# In search of the right biaxial strain in the (100) plane: the band gap of AlGa5As2P4 (Cm)

Calculations with PBEsol, performed in ABINIT, are used to locate the biaxial strain in the (100) plane at which AlGa5As2P4 (Cm) has a band gap of 1.017 eV, within 0.020 eV. Within this study, a crystal can be computed at -4.5, -3, -1.5 and 0 % only.

Starting at 0 % gives a value of 1.306 eV. Since the first run already used an extreme setting and its result came out too high, there was no choice about the direction of the next step. That step was −1.5 %, with a result of 1.189 eV. The step helped but fell short, so the setting is pushed on to −3 %, giving 1.018 eV. This meets the target within the tolerance, and three runs were needed in all.